The aim here is to find the biaxial strain in the (001) plane for which CsLiSnN2 (P-4m2) has a minimum direct gap of 2.46 eV, within 0.01 eV, using PBE0@PBE calculations in GPAW 26.7.0. Relaxation of the crystal structures had been carried out earlier, with PBEsol. Runs are limited to -0.5, 0, +0.5 and +1 %, and no intermediate settings are available.

At 0 %, the starting point, the result is 2.51 eV. The value exceeds the target. Since one run alone does not indicate the direction, we try -0.5 % next and obtain 2.56 eV.

The last two results define a straight line that meets the target at about +0.50 %. At +0.5 %, the nearest setting available, the value is 2.46 eV. The deviation from the target is now within the tolerance. In all, three runs were made.